The exercise asked at which biaxial strain in the (100) plane the density of LaCoSO2 (Pmm2) reached 5.872 g/cm³, within 0.010 g/cm³. Calculations with PBE in VASP were used to answer it. The available settings were -3, -2, -1 and 0 %, and no calculations were made between or beyond them.

The first run, at 0 %, gave 5.733 g/cm³.

At this stage the value was too low. It is known that stretching a crystal usually lowers its density. The search therefore continued with -1 %, and the result was 5.801 g/cm³.

Treating the last two results as lying on a straight line gave an estimate of about -2.0 %, so the next run was made at -2 %, yielding 5.868 g/cm³.

The result was close enough to 5.872 g/cm³, within the tolerance, and the search stopped here.